**Matching a prescribed transverse speed of sound within crystals that contain bismuth**

Which of 9 crystals that contain bismuth has a transverse speed of sound of 1.4 km/s, to within 0.1 km/s? The transverse speed of sound is obtained candidate by candidate from PBEsol calculations in the unnamed plane-wave code.

The table below lists the volume per atom of each candidate, taken from earlier calculations.

```
candidate              volume per atom (Å³)
MgGeBi2 (I-42d)                        34.0
LaAg2BiSe2O2 (P4mm)                    18.8
Al2GaBiAs2 (P3m1)                      25.6
LuPtBi (half-Heusler)                  23.7
BiVO4 (P4/nbm)                         12.5
Ca2ScBiO6 (R-3)                        13.1
CaCuBi (Pnma)                          23.0
ScGeBiTe4 (Cmme)                       30.6
GdBi (rock salt)                       31.2
```

In earlier work on crystals that contain bismuth, crystals with a larger volume per atom were mostly found to have a lower transverse speed of sound. The search uses this tendency to select candidates.

1. The first candidate is CaCuBi, with a transverse speed of sound of 2.0 km/s.
2. As the result exceeds the target, the next candidate has a larger volume per atom. This is ScGeBiTe4, at 30.6 Å³, which gives 2.0 km/s.
3. Since the result is too high, MgGeBi2 is chosen next for its larger volume per atom (34.0 Å³). Its calculation yields 1.4 km/s.

The result matches the target of 1.4 km/s within the tolerance, so this is the crystal that was looked for.